The question is which biaxial strain in the (0001) plane gives WMoSe3S (P3m1) a minimum direct gap of 1.614 eV, within a tolerance of 0.010 eV. Each step is a calculation with GFN1-xTB, carried out in tblite. Runs are available at -2.25, -1.5, -0.75 and 0 % and at no other settings.

A first calculation at -2.25 % yields 1.754 eV. The search began at the edge of the range, where the result turned out too high. That narrowed the options to settings on one side only, and the following run, with -1.5 %, gives 1.711 eV. Fitting a straight line to the last two points puts the target near +0.19 %. At 0 %, the nearest setting available, the result is 1.525 eV. On a linear estimate, the target lies at about -0.72 %. The nearest setting that can be used is -0.75 %, and it gives 1.615 eV. That is within the tolerance, so the search ends there, after four runs.